Using the unnamed code at the PBE level, we looked for a crystal among 10 crystals of space group I-42m that contain sulfur whose volume per atom is 26.3 Å³, within 0.4 Å³, one calculation at a time. Known values of the mean atomic mass for the candidates are as follows.

| candidate | mean atomic mass (u) |
|---|---|
| Cd4Se3S | 90 |
| FeRu2SnS4 | 63 |
| Zn4SeS3 | 55 |
| Zn4Se3S | 66 |
| BaAg2GeS4 | 69 |
| Cd4SeS3 | 78 |
| Cd3HgS4 | 83 |
| Be3CdS4 | 33 |
| Zn4S3O | 47 |
| Mg3ZnS4 | 33 |

For crystals of space group I-42m that contain sulfur, earlier results show that a higher mean atomic mass mostly goes with a larger volume per atom. The choice of candidate follows this. The first candidate is Zn4Se3S, with a volume per atom of 22.7 Å³. Too low. A higher mean atomic mass should help, so Cd3HgS4 (83 u) comes next, giving 26.2 Å³. That identifies the crystal sought, and no further candidates are needed.